Question: which of 13 crystals that contain lithium has an effective electron mass of 0.30 mₑ, within 0.02 mₑ? The effective electron mass is calculated with PBE in ABINIT 10.8.3, one candidate at a time. We start from known values. Earlier calculations give the following band gap for the candidates:

| candidate | structure | band gap (eV) |
|---|---|---|
| Li6AsP | P-6m2 | 0.6 |
| Li3NbS4 | P-43m | 2.8 |
| Li2Al2SiGe3O12 | P1 | 3.6 |
| Li4AgBr5 | I4/mmm | 1.6 |
| LiHS | Pmc2_1 | 3.5 |
| Li2O | antifluorite | 5.0 |
| BaLi2I4 | P-42m | 3.7 |
| Ba2Li2AsP | Pmm2 | 0.7 |
| Li3Al2GaO6 | P31m | 1.4 |
| KLi6BiO6 | R-3m | 1.4 |
| Li4GeS3O | Cmc2_1 | 1.8 |
| RbLi6BiO6 | R-3m | 1.4 |
| LiAlSi2N4 | I-4 | 3.3 |

In crystals that contain lithium, the effective electron mass is mostly larger where the band gap is larger. Earlier results show this, and we use it to choose.

The first candidate is LiAlSi2N4. Its effective electron mass comes out at 0.43 mₑ. Since the result is too high, the next candidate has a smaller band gap. This is Li3NbS4, with 2.8 eV. Its result: 2.00 mₑ. The result for Li3NbS4 moved away from the target. This goes against the rule of thumb. So the band gap is not all that counts. The search goes on. Since the result is too high, the next candidate has a smaller band gap. This is Li6AsP, with 0.6 eV. Its result: 0.29 mₑ. That is close enough to 0.30 mₑ. This crystal is the answer.